At which strain along [111] under uniaxial stress does the volume per atom of Li3Cd (Fm-3m) come to 17.83 Å³, to within 0.01 Å³? Calculations with PBEsol in VASP 6.6.1 are used to find out. Permitted settings for the runs: -1.5, -0.75, 0, +0.75 and +1.5 %.

At −0.75 %, the calculated value is 17.61 Å³. Stretching a crystal usually gives it more volume, and the value so far is too low. The next run accordingly uses 0 % and yields 17.69 Å³. A straight line through the last two points meets the target at about +1.31 %, so the next run is at +1.5 %, the nearest available setting. It gives 17.83 Å³. This is within the tolerance, and the search ends.